## Matching a desired band gap across crystals of four elements

The aim is to identify one of 13 crystals of four elements with a band gap of 2.6 eV, accurate to 0.2 eV, and HSE06@PBE calculations in GPAW 26.7.0 are carried out candidate by candidate. Structural relaxation preceded the calculations and was performed with PBEsol.

For all candidates the mean atomic mass is available in advance, as the following table shows.

```
candidate          mean atomic mass (u)
CdSnH2O4 (Pm)                     37.14
NbInGe2O8 (I-4m2)                 40.08
CaHfAl2O6 (I-42m)                 36.85
KLuHf2Se6 (Amm2)                 104.49
Cs2BrClO6 (Cm)                    47.72
LaTaGe2O8 (I-4m2)                 49.43
MgPbSeS (P3m1)                    85.63
MgZn4CdO6 (Cm)                    41.19
Zr2SiGe3N8 (Cm)                   38.61
SiGe3Sn2N8 (Cm)                   42.53
K2Li2I2O (I4/mmm)                 51.70
AlGaAsN (Cm)                      46.41
MgZn5Te2S4 (P3m1)                 61.22
```

Among crystals of four elements, earlier results indicate that a higher mean atomic mass mostly goes together with a smaller band gap, which served as a guide in selecting the next candidate. Calculated first, AlGaAsN has a band gap of 2.0 eV. Since the target is undershot, the next candidate is Zr2SiGe3N8, whose mean atomic mass is lower at 38.61 u, and it returns 2.1 eV. As the result falls short of the target, the search turns to a crystal with a lower mean atomic mass, namely CaHfAl2O6 (36.85 u), and obtains 5.0 eV. The value lies above the target, which points to a candidate whose mean atomic mass is higher. For CdSnH2O4, with 37.14 u, the result is 2.7 eV. The crystal thus satisfies the requirement, and the search concluded after four runs.